This search looks for the biaxial strain in the (001) plane that gives Al2Ir (P4/mmm) a Fermi velocity of 8.264 ×10⁵ m/s, to within 0.050 ×10⁵ m/s. Each run is a PBEsol calculation in PySCF. All structures were first relaxed with PBE. The values were then calculated on these structures. The possible settings are 0, +1, +2 and +3 %. Values between them were not calculated.

The search starts at 0 %. This gives 8.830 ×10⁵ m/s. A result that is too high at an extreme setting leaves settings on one side only. The search therefore continued with +1 %. This run gave 8.609 ×10⁵ m/s. A linear estimate from the last two runs puts the target near +2.6 %. The closest setting is +3 %, which gives 8.118 ×10⁵ m/s. By a linear estimate, the target lies at about +2.4 %. The run is made at +2 %, the nearest possible setting. It yields 8.389 ×10⁵ m/s. Between the neighbouring settings +2 % and +3 %, the result crosses the target of 8.264 ×10⁵ m/s. Both results remain outside the tolerance. Of the two, +2 % comes closest, with 8.389 ×10⁵ m/s. By a straight line, the target would be reached at about +2.5 %.